The target is a density of 14.232 g/cm³ for LuAu (CsCl type), within 0.020 g/cm³. The setting to vary is the biaxial strain in the (111) plane. Each run uses PBE in GPAW. Runs are possible only at -3, -2, -1 and 0 %.

The first run is at 0 %. It gives 13.953 g/cm³. So far the value is too low. Since stretching a crystal usually lowers its density, we move to −1 %. The result is 14.091 g/cm³. A linear estimate from the last two runs gives about −2.0 %. The closest setting we can use is −2 %. The result is 14.222 g/cm³. The run at −2 % gives 14.222 g/cm³, which meets the target of 14.232 g/cm³.